## Adjusting pressure to reach a set band gap for CaCO3 (R-3c)

For CaCO3 (R-3c), the pressure that gives a band gap of 5.73 eV, within 0.01 eV, is sought here with r2SCAN in VASP 6.6.1. The accessible settings are limited to 0, 2.5, 5 and 7.5 GPa, and no intermediate values can be run.

Starting at 2.5 GPa, the result is 5.77 eV. Since the value is too high and a single run gives no direction, a second run follows at 0 GPa, giving 5.73 eV. Here the result falls within the tolerance, which concludes the search.